## Finding the thickness of a film with (311) faces that gives Li2O (antifluorite) the wanted band gap

At which thickness of a film with (311) faces does the band gap of Li2O (antifluorite) reach 3.876 eV, within 0.030 eV? To answer this, we ran HSE06 calculations in the unnamed code. The available runs cover 5.5, 9.7, 13.8 and 18 Å, and nothing in between or beyond.

The search begins at 18 Å, with a result of 3.962 eV. An extreme setting was tried first. The value there is too high. Only one direction is left open. Setting 9.7 Å is run next. It yields 3.880 eV. It is within the tolerance, so the search is done after two runs.